To find which of 12 films with (110) faces reaches a surface energy of 1.674 J/m² (within 0.070 J/m²), I calculated candidates one after the other using PBEsol in SIESTA.

The table below collects the mean nearest-neighbour distance of the candidates from earlier calculations.

| candidate | crystal structure | film | mean nearest-neighbour distance (Å) |
|---|---|---|---|
| TiVCN(110) | P4/mmm | 10.4 Å | 2.02 |
| CdF2(110) | fluorite | 5.8 Å | 2.29 |
| Cu(110) | fcc | 7.6 Å | 2.47 |
| Cu2AuSn(110) | Cmcm | 10.0 Å | 2.59 |
| ZnRu2Ge(110) | P4/mmm | 6.3 Å | 2.53 |
| LaMg3(110) | Fm-3m | 10.5 Å | 3.20 |
| FeNi2Pt(110) | Pmmm | 8.4 Å | 2.47 |
| LiMg(110) | CsCl type | 4.8 Å | 3.04 |
| Pb5Te2Se3(110) | C2/m | 8.3 Å | 2.94 |
| LuAu(110) | CsCl type | 7.4 Å | 2.93 |
| ScN(110) | rock salt | 9.6 Å | 2.11 |
| Li2AgSn(110) | F-43m | 7.0 Å | 2.71 |

Earlier results for films with (110) faces show that those with a larger mean nearest-neighbour distance mostly have a lower surface energy, so I used that to guide the choice.

Starting with Cu2AuSn(110), I got a surface energy of 1.048 J/m².

Too low, so I picked CdF2(110), whose mean nearest-neighbour distance of 2.29 Å is smaller. Its result was 0.736 J/m².

The result for CdF2(110) moved away from the target, against the rule of thumb, so the mean nearest-neighbour distance is clearly not all that counts. With the result too low, TiVCN(110) came next because of its smaller mean nearest-neighbour distance (2.02 Å). It gave 1.685 J/m².

Since this is within the tolerance, this crystal is the answer, found after three runs.